To settle which share of Se replaced by S yields a lattice parameter c of 13.01 Å for WMoSe4 (P-6m2), within 0.04 Å, a series of MACE-MPA-0+D3(BJ) calculations was run in MACE. Runs are available at 0, 25, 50, 75 and 100 % and at no other settings.

The search begins at 0 %, where the result is 13.15 Å.
The search began at the edge of the range, where the result turned out too high. That narrowed the options to settings on one side only, and the following run, with 25 %, gives 12.99 Å.
The result sits close enough to the target to count as a hit, and the search finishes after two runs.